The task is to find the biaxial strain in the (100) plane that brings the volume per atom of Al2GaIn2P5 (Cm) to 23.77 Å³. A deviation of up to 0.03 Å³ is accepted. We use GFN1-xTB in tblite 0.8.0. The available settings are 0, +0.75, +1.5 and +2.25 %. No others can be used.

The search begins at 0 %, with a result of 23.34 Å³.

The value so far is too low. It is known that stretching a crystal usually gives it more volume. The next run therefore used +0.75 % and gave 23.54 Å³.

The last two runs suggest, on a straight line, about +1.61 %. So the next run is at +1.5 %, the nearest setting. It gives 23.75 Å³.

The result lies within the tolerance. No further runs are needed.